## A search through crystals of space group Pmc2_1 for a given minimum direct gap

The task is to find a crystal among 9 crystals of space group Pmc2_1 whose minimum direct gap is 4.6 eV. A deviation of 0.1 eV is allowed. We calculate one candidate after another with r2SCAN in the unnamed code. These calculations start from structures relaxed with PBEsol. For all candidates, the mean atomic mass is known in advance. It is listed below.

```
candidate	mean atomic mass (u)
GaAlP2	39.7
GaAlAs2	61.6
LaNbO4	49.3
SrSc2HfO6	45.2
CaF2	26.0
SrSc2TiO6	32.1
SrSc2ZrO6	36.5
GaAlN2	31.2
SrTaNO2	62.9
```

The choice is guided by earlier results for crystals of space group Pmc2_1. In those, the mean atomic mass and the minimum direct gap mostly move in opposite directions. A higher mean atomic mass therefore points to a smaller minimum direct gap.

The first calculation is for CaF2. It gives 7.5 eV. The result is above the target. The next candidate should have a higher mean atomic mass. We take SrSc2HfO6, whose mean atomic mass is 45.2 u. It gives 4.6 eV. This crystal meets the tolerance. The search ends after two runs.